# Finding a target volume per atom among crystals of four elements

Which of 11 crystals of four elements has a volume per atom of 12.691 Å³, within 0.900 Å³? The volume per atom is calculated with MACE-MPA-0+D3(BJ) in MACE 0.3.16, one candidate at a time.

For every candidate the mean atomic mass is known in advance. It is given in the table below.

| candidate | structure | mean atomic mass (u) |
|---|---|---|
| Li3AgH8N4 | I-4 | 12.0 |
| Ga3In3Sb4As2 | Cm | 99.2 |
| ZrHf2TiO8 | C222 | 52.0 |
| Sr2ZrPbO6 | Fm-3m | 57.0 |
| Si2GeSnO8 | Cmm2 | 31.3 |
| InBi4SbTe9 | Cm | 148.1 |
| Hf2TiSnO8 | P2 | 54.3 |
| SrTiGeO5 | P2_1/c | 36.0 |
| WMoTe2Se2 | P3m1 | 115.5 |
| Hg6Te3SeS2 | Cm | 144.1 |
| Be3Cd3Se5S | P3m1 | 65.9 |

To choose among the candidates, we use what earlier results show for crystals of four elements: a higher mean atomic mass mostly comes with a larger volume per atom.

1. We start with Hg6Te3SeS2. Its volume per atom comes out as 31.119 Å³.
2. Too high, so a lower mean atomic mass is wanted next. Hf2TiSnO8, with 54.3 u, gives 13.379 Å³.

So this crystal meets the target 12.691 Å³, and no further candidates need to be checked.